My question here is simple: what share of O replaced by Se brings the maximum gap near the Fermi level of LiNbO2 (P6_3/mmc) to 0.9 eV, give or take 0.1 eV? To find out, I ran r2SCAN calculations in the unnamed code. The settings available to me were limited to 0, 2.78, 6.25 and 25 %.

My first run, at 0 %, gives 2.3 eV. At the edge of the available range, the first setting gives a value above the target. The search is thus restricted to one side. Setting 6.25 % is tried next and yields 1.7 eV. Right direction, not far enough. The next run, at 25 %, gives 1.0 eV. This is within the tolerance, so the search is over.